# The strain along [0001] under uniaxial stress that gives AlAgS2 (P3m1) a chosen elastic constant C33

At which strain along [0001] under uniaxial stress does AlAgS2 (P3m1) have an elastic constant C33 of 189.20 GPa, to within 0.60 GPa? We address this with PBEsol calculations in Quantum ESPRESSO. Runs were possible only at the settings -0.75, 0, +0.75 and +1.5 %.

The starting point is 0 %. It gives 196.96 GPa. The target is lower than this. A second point at +0.75 % is taken to find the direction. It returns 193.33 GPa. A straight line through the last two runs reaches the target at about +1.60 %. The nearest available setting is +1.5 %. It gives 189.18 GPa. The result falls within the tolerance. In total, the search took three runs.